A density of 15.79 g/cm³, within 0.20 g/cm³, was sought among 10 crystals of three elements by calculating one candidate at a time with PBE in VASP. The following table gives the known mean atomic mass of every candidate.

\begin{tabular}{lrr}
\hline
candidate & structure & mean atomic mass (u) \\
\hline
CaLu2S4 & spinel & 74.04 \\
Ta2Pb4O9 & P-3m1 & 88.98 \\
TaAl2Ag & I4/mmm & 85.70 \\
CaSO3 & Pnma & 24.03 \\
Al5InSb6 & Cm & 81.69 \\
InAg6Sn & P4/mmm & 110.09 \\
Ni3PtSi2 & P-3m1 & 71.22 \\
Sc3GaN4 & P-43m & 32.58 \\
Al3RhRu2 & P-3m1 & 64.33 \\
Ta5WN3 & Cm & 125.62 \\
\hline
\end{tabular}

For crystals of three elements, earlier results indicate that the density is mostly higher where the mean atomic mass is higher. This was taken into account when the candidates were chosen.

1. The first candidate is Al3RhRu2, whose density was calculated as 7.91 g/cm³.
2. A crystal with a higher mean atomic mass was needed after this low value, and InAg6Sn, at 110.09 u, was calculated, giving 9.52 g/cm³.
3. As the value fell short of the target, Ta5WN3, whose mean atomic mass is higher at 125.62 u, was calculated next and gave 15.68 g/cm³.

The result matches the target of 15.79 g/cm³, and the search among the crystals was ended.